Which of the crystals that contain selenium has the wanted minimum direct gap

The question was which of 14 crystals that contain selenium had a minimum direct gap of 2.378 eV, within 0.070 eV. We calculated the minimum direct gap one candidate at a time, with G0W0@r2SCAN in VASP. We did not relax the structures here. That had been done earlier with HSE06+D3.

Each candidate came with a known mean atomic mass, shown below.

```
candidate           mean atomic mass (u)
Ga2TeSe (P-6m2)                    86.50
Mo4Se7S (R3m)                      80.72
W2TeSe2S (P3m1)                   114.21
InSe (R3m)                         96.90
Bi3SbTe4Se2 (Pm)                  141.70
InSe (P6_3/mmc)                    96.90
In2TeSe (P-3m1)                   109.05
H2SeC4N (P2_1/c)                   17.88
GaSe (R3m)                         74.35
AlIn2Se3 (P1)                      82.26
In2TeSe (P-6m2)                   109.05
Ga7InTe3Se5 (P3m1)                 86.28
Ga8Se5S3 (P3m1)                    65.55
Al2TeSe (P-6m2)                    65.13
```

For crystals that contain selenium, earlier data linked mean atomic mass and minimum direct gap. A higher mean atomic mass mostly came with a smaller minimum direct gap. That guided which candidate we tried. The search began with GaSe, which gave 2.289 eV. Below the target. A crystal with a lower mean atomic mass was needed. We took Ga8Se5S3 (65.55 u), which gave 2.403 eV. That was within the tolerance, so this crystal was the one sought. No more crystals were tried.